**Searching films with (100) faces that contain selenium for a wanted electron affinity**

Using GPAW 26.7.0 with HSE06@PBE, candidates from 9 films with (100) faces that contain selenium are calculated one by one until the electron affinity matches 4.8 eV within 0.1 eV. Structures were not relaxed with the method used here but earlier, with PBEsol. From earlier calculations, the band gap is already known for each candidate:

| candidate | crystal structure | film | band gap (eV) |
|---|---|---|---|
| Zn5Te4Se(100) | I-4 | 4.7 Å | 2.786 |
| Hf2SeO3(100) | – | 10 Å, Se at the surface | 1.734 |
| Cd3Te2Se(100) | Imm2 | 4.5 Å | 2.708 |
| Mg2HgTe2Se(100) | Imm2 | 9.0 Å | 2.242 |
| LiGaSeS(100) | Pmn2_1 | 9.7 Å | 2.949 |
| Ga2SeS(100) | Pmn2_1 | 3.7 Å | 1.806 |
| ZnTl2GeSe4(100) | I-42m | 7.9 Å | 1.350 |
| Zr2SeO3(100) | – | 10 Å, Se at the surface | 1.685 |
| TeSe5(100) | C2 | 10.5 Å | 1.320 |

In earlier results for films with (100) faces that contain selenium, crystals with a larger band gap mostly show a smaller electron affinity. That is the rule used here to select candidates.

We start with Zn5Te4Se(100). Its electron affinity comes out as 3.3 eV. That is too low, so the next candidate should have a smaller band gap: TeSe5(100), with 1.320 eV. It gives 4.7 eV. The search among the candidates therefore ends with this crystal, whose result lies within the tolerance.